### The minimum direct gap of crystals that contain selenium and a search for a set value

Goal: a minimum direct gap of 0.84 eV, within 0.04 eV, among 10 crystals that contain selenium. Candidates are calculated singly with PW91 in GPAW 26.7.0. All calculations start from structures that had been relaxed with r2SCAN. The mean atomic mass of each candidate is already known and is listed below.

| candidate | mean atomic mass (u) |
|---|---|
| WSe3 (P4/ncc) | 105.2 |
| Zn2SeS (P3m1) | 60.4 |
| CaMg2CdSe4 (Cm) | 64.6 |
| Ge2Sn2Te3Se (Cm) | 105.6 |
| Zn2PbTe2Se (Imm2) | 112.0 |
| Ag3AsSe3 (R3c) | 90.8 |
| Hg2PbTe2Se (Imm2) | 157.1 |
| Bi2Se3 (Pnma) | 131.0 |
| Sn4Te2SeS (Pm) | 105.1 |
| Ge2Sn6Te2Se5S (Pm) | 96.2 |

Earlier results for crystals that contain selenium show that those with a higher mean atomic mass mostly have a smaller minimum direct gap. This guides the choice of the next candidate.

The first candidate is Zn2SeS, with a minimum direct gap of 1.42 eV. The value exceeds the target. A crystal with a higher mean atomic mass is next, Ge2Sn6Te2Se5S with 96.2 u, and it gives 0.99 eV. The linear estimate from the last two results places the target near a mean atomic mass of 108.7 u. The closest candidate left is Ge2Sn2Te3Se (105.6 u), which yields 0.48 eV. Linear estimate for the mean atomic mass: about 99.0 u. The nearest remaining candidate, Sn4Te2SeS at 105.1 u, gives 0.82 eV. Sn4Te2SeS reaches the target, at 0.82 eV, after four runs in total.